Which share of Te replaced by Se gives Bi2Te3 (R-3m) the right lattice parameter a

Here we're looking for the share of Te replaced by Se that gives Bi2Te3 (R-3m) a lattice parameter a of 4.1908 Å, within 0.0100 Å. The calculations are done with PBE+D3(BJ) in the unnamed code. The runs are limited to 0, 16.7, 50, 83.3 and 100 %, with nothing in between.

Starting at 16.7 %, we get 4.3506 Å. We're over the target. To see which way things go, we try 50 %, and that gives 4.2708 Å. A linear estimate based on the last two runs says about 83 %. The nearest setting we have is 83.3 %, giving 4.1897 Å. That's within the tolerance of the target, so we can stop here.